## Screening crystals that contain lutetium for a chosen band gap

Among 13 crystals that contain lutetium, I searched for one with a band gap within 0.100 eV of 2.274 eV, calculating the candidates one at a time with PBE in CP2K. For each candidate, the volume per atom is already known from earlier calculations. I collect these values in the following table.

| candidate | structure | volume per atom (Å³) |
|---|---|---|
| LaLuAl2O6 | Pm | 12.45 |
| LuYTa2O8 | P2 | 12.34 |
| LuAlO3 | R3m | 11.63 |
| LuScTa2O8 | Cm | 14.39 |
| Lu3InN4 | P4/mmm | 13.51 |
| LaLuO3 | cubic perovskite | 15.35 |
| Lu2TaNbO8 | Immm | 13.03 |
| La2LuAlO6 | Cm | 14.98 |
| LuOs2 | P6_3/mmc | 17.44 |
| Lu4Sb2O | I4/mmm | 23.12 |
| Lu3Ru2 | P6_3/m | 22.49 |
| LuPt2Si2 | I4/mmm | 17.05 |
| LuNi5 | P6/mmm | 13.47 |

I relied on a trend seen in earlier results for crystals that contain lutetium: where the volume per atom is larger, the band gap mostly falls. My first calculation was for LaLuO3. The result is 1.388 eV. The result lies below the target, so the next candidate was LuNi5, with a smaller volume per atom of 13.47 Å³. Its result is 0.000 eV. The rule of thumb failed for LuNi5, whose result moved away from the target. The volume per atom is not the only factor, so I went on with the search. Since the result is too low, the next candidate has a smaller volume per atom. I chose LuAlO3 (11.63 Å³), which gives 3.634 eV. A straight line through the last two results puts the target at a volume per atom of about 12.32 Å³. Of the remaining candidates, LuYTa2O8 comes nearest, at 12.34 Å³. It gives 4.144 eV. The result for LuYTa2O8 moved away from the target, against the rule of thumb, so the volume per atom is not all that counts. I continue the search. Since the result is too high, the next candidate has a larger volume per atom. I chose Lu2TaNbO8 (13.03 Å³), which gives 2.218 eV. This crystal is the one I was looking for.